We want to find the pressure at which LiMg (CsCl type) has a density of 1.514 g/cm³, give or take 0.010 g/cm³. The runs use PBE in Quantum ESPRESSO. The set of settings that can be run is fixed to 0, 1.5, 3 and 6 GPa.

The first run, at 0 GPa, gives 1.283 g/cm³. The current result is too low. It is known that pressure raises the density, so the search continues with 1.5 GPa. This gives 1.353 g/cm³. From the last two runs, a linear estimate lands at about 4.9 GPa. The closest setting we have is 6 GPa. There the value is 1.520 g/cm³. This is within the tolerance of the target, so the search stops here.